# Locating a wanted minimum direct gap among crystals of four elements

To find a minimum direct gap of 4.463 eV, within 0.100 eV, among 11 crystals of four elements, we evaluate the candidates one at a time with LDA in Elk. We take the geometries from an earlier relaxation with PBE.

We already know the mean atomic mass of every candidate and list it below.

```
candidate	structure	mean atomic mass (u)
GaHgS2Cl	P2/m	73.98
BaSrTi2O6	P4/mmm	41.67
ScAlInN3	P3m1	38.13
Zn3CdTe2S2	P-4m2	78.48
SrSc2HfO6	P4/mmm	45.20
KNaHI	P4mm	47.50
Y2ScInN4	Pmmm	49.20
NaLiBrCl	R3m	36.32
Ti3Pt3SiGe2	P3m1	100.24
Li6BrClO2	P4/mmm	18.90
MgHgTeSe	Pmm2	107.87
```

Among crystals of four elements, a higher mean atomic mass mostly goes with a smaller minimum direct gap, as earlier results show. The search uses this to pick candidates.

A calculation for Y2ScInN4, the first candidate, yields 0.553 eV.

That is too low, so the next candidate has a lower mean atomic mass: Li6BrClO2, at 18.90 u. It gives 4.410 eV.

With this result, the search has found the crystal it looks for.